**Finding the biaxial strain in the (001) plane that gives HfTi2VO8 (P-4m2) the volume per atom we want**

The question here is at which biaxial strain in the (001) plane the volume per atom of HfTi2VO8 (P-4m2) reaches 12.06 Å³, within 0.02 Å³. We'll answer it with PBEsol calculations in VASP. The runs are limited to 0, +1.2, +2.4 and +3.6 %, with nothing in between.

The first run, at +1.2 %, gives 11.82 Å³. We know that stretching a crystal usually gives it more volume. With the current value too low, the sensible next step is +3.6 %, and that gives 12.06 Å³. So we're within the tolerance, and that ends the search.